### Matching a wanted band gap among crystals of space group R-3m

Using HSE06 in VASP 6.6.1, we calculate the band gap of 12 crystals of space group R-3m one by one until one reaches 2.64 eV within 0.20 eV. Structures come from an earlier relaxation with PBEsol.

Known mean atomic masses of the candidates:

<table>
<tr><th>candidate</th><th>mean atomic mass (u)</th></tr>
<tr><td>Si3Ge3N8</td><td>29.59</td></tr>
<tr><td>As</td><td>74.92</td></tr>
<tr><td>AgAu</td><td>152.42</td></tr>
<tr><td>CdSnS2</td><td>73.81</td></tr>
<tr><td>K4ScTaCl12</td><td>44.87</td></tr>
<tr><td>K4CdP2</td><td>47.25</td></tr>
<tr><td>LaOF</td><td>57.97</td></tr>
<tr><td>RbScS2</td><td>48.64</td></tr>
<tr><td>NaCoO2</td><td>28.48</td></tr>
<tr><td>CsPt2Se3</td><td>126.66</td></tr>
<tr><td>Cu3AuO2</td><td>69.93</td></tr>
<tr><td>Pb7Se3S4</td><td>129.68</td></tr>
</table>

Earlier results show that for crystals of space group R-3m the mean atomic mass and the band gap mostly move in opposite directions: a higher mean atomic mass, a smaller band gap. The choice follows this rule. We start with CdSnS2. Its band gap comes out as 0.76 eV. Too low. We move to a lower mean atomic mass and take Si3Ge3N8 (29.59 u), which gives 3.03 eV. A straight line through the last two results puts the target at a mean atomic mass of about 37.19 u. Of the remaining candidates, K4ScTaCl12 comes nearest (44.87 u) and gives 2.77 eV. This is the crystal that was looked for, and the search ends.